The question is at which pressure the density of ZnHgS2 (P3m1) comes to 6.138 g/cm³, within 0.010 g/cm³. It is settled by MACE-MPA-0 calculations run in MACE. Possible settings: 0, 1, 2 and 3 GPa only.

First run at 0 GPa gives 5.856 g/cm³. Current result too low, and pressure raises the density, so the search moves to 2 GPa. Result: 6.047 g/cm³. Following a straight line through the last two runs, about 3.0 GPa should hit the target. At 3 GPa, the nearest setting available, the result is 6.132 g/cm³. The search ends with this run, as the result lies within the tolerance.